# Matching a target formation energy among crystals that contain silicon

Here we search 10 crystals that contain silicon for a formation energy of 0.3536 eV/atom, to within 0.0300 eV/atom. Each candidate is calculated in turn with PBEsol, using GPAW 26.7.0. For every candidate, earlier calculations provide the volume per atom, listed below.

```
candidate    structure  volume per atom (Å³)
Si5Ge5SnC           Cm                20.269
Si5Ge5C2            Pm                17.654
SiGe3           P2_1/m                22.142
SiO2             I-42d                15.130
Pt6SiGe2           P-6                14.984
NbSi2           P6_422                14.397
TiNbSi3Ge           C2                14.511
HfMoSiN            R3m                13.758
ZrCo6Si3Ge3      P-6m2                12.278
Si14GeSn            Cm                21.024
```

Earlier results for crystals that contain silicon show that those with a larger volume per atom mostly have a higher formation energy, which helps guide the choice. For the first candidate, TiNbSi3Ge, the calculated formation energy is -0.6006 eV/atom. Below target. Next is Si5Ge5C2, chosen for its larger volume per atom (17.654 Å³), and it gives 0.3714 eV/atom. This is the crystal we were looking for, found after two runs.